Using VASP with r2SCAN, candidates from 12 crystals that contain iridium are calculated one by one until one has a density of states near the Fermi level of 0.27 states/eV per atom within 0.02 states/eV per atom.

Listed below is the mean nearest-neighbour distance for each candidate, taken from earlier calculations.

```
candidate        structure  mean nearest-neighbour distance (Å)
TiIrSi2             Pmc2_1                                 2.39
IrPb                  R-3m                                 2.83
CrIr3           Cu3Au type                                 2.70
Ir2P          antifluorite                                 2.41
Sr2TiIrO6             I4/m                                 2.09
Al2Ir         antifluorite                                 2.53
Al2Ir             I4_1/amd                                 2.58
PtIrW2                Pmm2                                 2.74
AlIr                  R-3m                                 2.60
IrC                   Pnma                                 1.97
TiNbAl3IrRu4          Amm2                                 2.57
HfFeIr6              Fm-3m                                 2.75
```

For crystals that contain iridium, a larger mean nearest-neighbour distance has mostly gone with a higher density of states near the Fermi level in earlier results. The choice is guided by that.

Starting with CrIr3 gives 0.68 states/eV per atom.

Too high. Turning to a smaller mean nearest-neighbour distance, the next candidate is Sr2TiIrO6 (2.09 Å), which gives 0.45 states/eV per atom.

Since the result exceeds the target, IrC follows, with a smaller mean nearest-neighbour distance of 1.97 Å, and yields 0.26 states/eV per atom.

This crystal is the one sought, matching 0.27 states/eV per atom. The search ends after three runs.